To find the biaxial strain in the (001) plane at which GeO2 (rutile) has a density of 6.22 g/cm³ (within 0.01 g/cm³), I ran a series of rigid-ion Morse calculations in LAMMPS. The available settings are limited to -1.5, -0.75, 0, +0.75 and +1.5 %, so the answer has to be taken from among these.

At 0 %, the calculation gives 6.16 g/cm³. Because stretching a crystal usually lowers its density, and the current value is too low, the appropriate next step is -1.5 %. The run there gives 6.28 g/cm³. Linearly, the target would be reached at about -0.75 %. The nearest setting available is -0.75 %, and it yields 6.22 g/cm³. This lies within the tolerance, so the search ends here.